# The pressure at which MgO (P6_3/mmc) reaches a target lattice parameter a

The aim is to find the pressure at which the lattice parameter a of MgO (P6_3/mmc) reaches 3.4091 Å, to within 0.0060 Å. The lattice parameter a is calculated with LDA in SIESTA 5.4.2. Calculations are available only at the following settings: 0, 4, 8, 12 and 16 GPa.

The first run, at 0 GPa, gives 3.4727 Å. It is known that pressure usually shortens the lattice parameters. With the current value too high, the next run therefore uses 8 GPa and returns 3.4099 Å. The result agrees with the target of 3.4091 Å within the tolerance, so the search stops here.